Tuning the volume per atom of FeNiSi2 (P2_1) by strain along [100] under uniaxial stress

I ask at which strain along [100] under uniaxial stress the volume per atom of FeNiSi2 (P2_1) reaches 11.201 Å³, within 0.007 Å³, and answer it with PBE calculations in GPAW 26.7.0. Calculations can be done at 0, +1, +2 and +3 % and at no other settings.

The first run, at +1 %, gives 11.244 Å³. The value so far is too high. Since stretching a crystal usually gives it more volume, I move to 0 %, which gives 11.197 Å³. This meets the target of 11.201 Å³ within the tolerance, so no further run is needed.